## Finding the strain along [0001] under uniaxial stress that gives Zn2Cd5HgSe8 (P3m1) the wanted uniaxial stress

This entry searches for the strain along [0001] under uniaxial stress at which the uniaxial stress of Zn2Cd5HgSe8 (P3m1) is −0.65 GPa, allowing 0.10 GPa. PBE calculations in VASP 6.6.1 supply the values. Runs are possible only at the following settings: -2, -1, +1 and +2 %.

At +1 % the result is 0.65 GPa. So far the result is too high. It is known that more stretching needs more tensile stress. That points to −2 % as the next setting, and it gives −1.26 GPa. Linearly, the last two runs point to about −1.0 %. The run at −1 %, as close as the settings allow, gives −0.64 GPa. The target of −0.65 GPa is now met within the tolerance, so the search ends after three runs.